Finding a crystal with a given volume per atom among crystals that contain arsenic

We searched 13 crystals that contain arsenic for one with a volume per atom of 14.3 Å³, within 0.6 Å³. Each candidate was calculated in turn with PET-OMAD-S in UPET.

For each candidate, the table gives the known mean atomic mass.

```
candidate             mean atomic mass (u)
Ga5As2P3 (R3m)                       59.14
In8Sb3As4N (P3m1)                    99.85
Al2GaAsN2 (I-4m2)                    37.77
ZnPbAsP (I2_12_12_1)                 94.62
KLaAl2As2 (Pm)                       63.64
In2AsP (I-42d)                       83.88
GaInAsP3 (P3m1)                      58.73
BaSrCd4As4 (C2/m)                    97.43
Al5GaAs6 (P31m)                      54.51
AlBAsN (R3m)                         31.68
AlGa2In3AsP5 (P1)                    61.72
Al2Ga3As3P2 (Cm)                     54.98
Al2AsP (Pmc2_1)                      39.96
```

Earlier results for crystals that contain arsenic show that those with a higher mean atomic mass mostly have a larger volume per atom. We used this to guide the choice.

The first candidate is AlBAsN. Its volume per atom is 12.4 Å³. The value is too low. The next candidate, Al2AsP, has a higher mean atomic mass of 39.96 u and gives 21.6 Å³. A straight line through the last two results puts the target at a mean atomic mass of about 33.39 u. Of the remaining candidates, Al2GaAsN2 comes nearest (37.77 u). It gives 14.1 Å³. This is the crystal that was sought.